Using PBE in the unnamed code, we calculate the band gap of 10 crystals with the zinc-blende structure one by one until a value of 6.0 eV, within 0.1 eV, is found.

The candidates and their known mean atomic mass are as follows.

| candidate | mean atomic mass (u) |
|---|---|
| TaH | 90.98 |
| LiCl | 21.20 |
| GeS | 52.34 |
| TaF | 99.97 |
| CaSe | 59.52 |
| BiAs | 141.95 |
| NaH | 12.00 |
| HgS | 116.33 |
| AgI | 117.39 |
| InF | 66.91 |

For crystals with the zinc-blende structure, earlier results indicate that the band gap is mostly smaller where the mean atomic mass is higher. This trend guides the search.

HgS is calculated first and gives a band gap of 0.0 eV. Being below the target, the result calls for a lower mean atomic mass. The next candidate, LiCl at 21.20 u, gives 6.0 eV. With a result matching 6.0 eV, this crystal is the one sought, identified after two runs.